Adjusting pressure to reach a chosen volume per atom in KLiH2S2 (P-4m2)

Target: a volume per atom of 16.07 Å³ for KLiH2S2 (P-4m2), within 0.30 Å³. To get there, the pressure is changed and each run is calculated in ABINIT 10.8.3 with PBEsol. We can set up runs at 0, 4, 8, 12 and 16 GPa and at no other setting.

The first setting tried is 0 GPa, which gives 19.44 Å³. Current value too high. As pressure lowers the volume per atom, 4 GPa is the setting to try now. It gives 15.86 Å³.

Target reached, and the search ends after two runs. Between the runs, the exact value of 16.07 Å³ would be hit at roughly 3.77 GPa.